We sought the pressure at which the lattice parameter c of Ge2SnAs (Pmm2) reaches 2.863 Å, within 0.004 Å, using PBEsol calculations in GPAW. Within this study, runs can be made at 0, 2, 4 and 8 GPa and at no other setting.

A first calculation at 0 GPa results in 2.887 Å. At this stage the result was too high. It is known that pressure usually shortens the lattice parameters, so 2 GPa was chosen next, giving 2.860 Å. No further settings were tried, as this value falls within the tolerance. The search thus required two runs.